Task: among 17 films with (100) faces, find one whose ionisation energy is 7.5 eV, within 0.1 eV. The ionisation energy comes from r2SCAN calculations in VASP, done one at a time. The structures come from an earlier relaxation with PBE.

The table below gives the band gap of every candidate, taken from earlier calculations.

```json
[
  {"candidate": "BiSbSe3(100)", "crystal structure": "Pnma", "film": "5.8 Å", "band gap (eV)": 1.172},
  {"candidate": "Al4Ga2Sb3As3(100)", "crystal structure": "–", "film": "8 Å, Sb at the surface", "band gap (eV)": 0.837},
  {"candidate": "SiGeO4(100)", "crystal structure": "P-42_1m", "film": "8.7 Å", "band gap (eV)": 3.460},
  {"candidate": "In2SeS(100)", "crystal structure": "Pmn2_1", "film": "8.2 Å", "band gap (eV)": 1.660},
  {"candidate": "Cd3Se2S(100)", "crystal structure": "Imm2", "film": "4.3 Å", "band gap (eV)": 2.327},
  {"candidate": "CaMnO3(100)", "crystal structure": "Pnma", "film": "8.0 Å", "band gap (eV)": 0.443},
  {"candidate": "Cs2SnCl6(100)", "crystal structure": "Fm-3m", "film": "15.2 Å", "band gap (eV)": 3.076},
  {"candidate": "Al10Ga5Sb6As9(100)", "crystal structure": "–", "film": "10 Å, Sb at the surface", "band gap (eV)": 0.605},
  {"candidate": "ScAlO3(100)", "crystal structure": "C2/m", "film": "10.6 Å", "band gap (eV)": 3.333},
  {"candidate": "BaFe2P2O8(100)", "crystal structure": "P-1", "film": "12.1 Å", "band gap (eV)": 0.347},
  {"candidate": "Hf2SeO3(100)", "crystal structure": "–", "film": "10 Å, Se at the surface", "band gap (eV)": 1.241},
  {"candidate": "KClO3(100)", "crystal structure": "Pnma", "film": "6.9 Å", "band gap (eV)": 6.188},
  {"candidate": "ZrO2(100)", "crystal structure": "P4_2/mnm", "film": "12.3 Å", "band gap (eV)": 4.168},
  {"candidate": "AuPS4(100)", "crystal structure": "I-4", "film": "13.1 Å", "band gap (eV)": 0.672},
  {"candidate": "Mg5CdO6(100)", "crystal structure": "C2/m", "film": "13.9 Å", "band gap (eV)": 1.561},
  {"candidate": "ZrTiO4(100)", "crystal structure": "I-4m2", "film": "7.8 Å", "band gap (eV)": 3.322},
  {"candidate": "CsClO3(100)", "crystal structure": "Pmn2_1", "film": "6.6 Å", "band gap (eV)": 6.000}
]
```

In films with (100) faces, as earlier results show, the ionisation energy mostly rises with the band gap: a larger band gap goes with a higher ionisation energy. This guides the search.

For a start, In2SeS(100) is taken. Its ionisation energy is 6.0 eV.

The value lies below the target, so the next candidate needs a larger band gap. ZrO2(100), with 4.168 eV, gives 7.9 eV.

A straight line through the last two results puts the target at a band gap of about 3.640 eV. Of the remaining candidates, SiGeO4(100) comes nearest, with 3.460 eV, and gives 8.9 eV.

The value for SiGeO4(100) moved the wrong way. The rule of thumb based on the band gap is only a guide, and the search continues. Since the value is too high, Cd3Se2S(100) is chosen next for its smaller band gap, 2.327 eV. It gives 6.1 eV.

By a linear estimate from the last two results, the target lies near a band gap of 2.893 eV. The closest candidate left is Cs2SnCl6(100) (3.076 eV). It gives 7.5 eV.

The target of 7.5 eV is met by Cs2SnCl6(100), at 7.5 eV. That took five runs.